### Tuning the band gap of C (diamond) through the strain along [001] under uniaxial stress

This section searches for the strain along [001] under uniaxial stress at which C (diamond) has a band gap of 3.872 eV, within 0.040 eV. The runs use PBE in VASP. At present, the runs are limited to -3, -2, -1 and 0 %.

The search opens with a run at -3 %, which gives 3.289 eV.

Starting from an end of the range produced a value that was too low, so all remaining candidates lie on one side. Next in line is -2 %, with a result of 3.573 eV.

A straight line through the last two runs reaches the target at about -0.9 %. The nearest available setting is -1 %, which gives 3.849 eV.

This is within the tolerance, so the search ends here.